Problem: which of 12 crystals of three elements has a minimum direct gap of 1.88 eV, within 0.10 eV? I calculate the minimum direct gap with AM05 in VASP, one candidate at a time.

For each candidate I already know the volume per atom from earlier calculations:

| candidate | volume per atom (Å³) |
|---|---|
| AlCuS2 (I-42d) | 18.2 |
| Ga3In2P5 (R3m) | 22.2 |
| Ga2CdTe4 (I-4) | 32.2 |
| Cs2PtC2 (P-3m1) | 29.1 |
| BPO4 (I-4) | 10.9 |
| MgHgSe2 (P3m1) | 27.9 |
| Al3GaOs2 (C2) | 13.8 |
| BaTiO3 (cubic perovskite) | 12.7 |
| AlAgSe2 (I-42d) | 24.3 |
| ScAuSi (half-Heusler) | 19.0 |
| SrZrO3 (cubic perovskite) | 14.2 |
| BaMoS4 (I4_1/a) | 27.9 |

Earlier results for crystals of three elements show that those with a larger volume per atom mostly have a smaller minimum direct gap. I use this to choose the next candidate.

I begin with Ga3In2P5 and get a minimum direct gap of 0.85 eV. Since that falls short, I pick AlCuS2, with the smaller volume per atom of 18.2 Å³. Its result is 1.82 eV. The result is within the tolerance, so this is the crystal I wanted.